### Setting the maximum zone-centre phonon frequency without LO shift of TiCoSb (half-Heusler) through the biaxial strain in the (001) plane

Here is the question. At which biaxial strain in the (001) plane does the maximum zone-centre phonon frequency without LO shift of TiCoSb (half-Heusler) reach 270.5 cm⁻¹, within 0.5 cm⁻¹? We answer it with PBEsol calculations in VASP. There are runs at -0.75, 0, +0.75 and +1.5 %. Those are the only settings we can use.

The search begins at 0 %, which gives 264.0 cm⁻¹. That is too low. One run does not tell us which way to go, so we try +0.75 %. It gives 261.9 cm⁻¹.

We moved away from the target. Turning around, we run at -0.75 % and get 270.7 cm⁻¹. That result falls inside the tolerance. The search ends here, with three runs in total.